**Strain along [110] under uniaxial stress needed for a chosen volume per atom in AlCu (P4/mmm)**

This search uses PBEsol in SIESTA to find out at which strain along [110] under uniaxial stress the volume per atom of AlCu (P4/mmm) comes to 13.114 Å³, within 0.005 Å³. Runs can be done only at -2.25, -1.5, -0.75 and 0 %, and at no other settings.

The search opens with a run at -0.75 %. The result is 13.086 Å³. 0 % comes next, because the value is too low and stretching a crystal usually gives it more volume. This run gives 13.111 Å³. This result is within tolerance, and the search is done.